The question is which pressure gives BiSbO4 (Cmmm) a mean nearest-neighbour distance of 2.0400 Å, within a tolerance of 0.0020 Å. Each step is a calculation with PBE, carried out in Quantum ESPRESSO. Because runs can only be performed at 0, 4, 8 and 12 GPa, the question comes down to choosing among these settings.

The first run, at 0 GPa, gives 2.0768 Å. So far the result is too high. Physics offers a guide here: pressure usually brings the atoms closer together. Following that hint, the next run uses 4 GPa and yields 2.0615 Å.

A linear estimate from the last two runs points to roughly 9.6 GPa, so the next run uses the nearest available setting, 8 GPa, and yields 2.0479 Å. A straight line through the last two runs reaches the target at about 10.3 GPa. The nearest available setting is 12 GPa, which gives 2.0356 Å. No available setting delivers the target of 2.0400 Å within the tolerance. It lies between the results of the neighbouring settings 8 GPa and 12 GPa, of which 12 GPa is closer at 2.0356 Å. Drawing a straight line between those two results suggests the target would be met at around 10.6 GPa.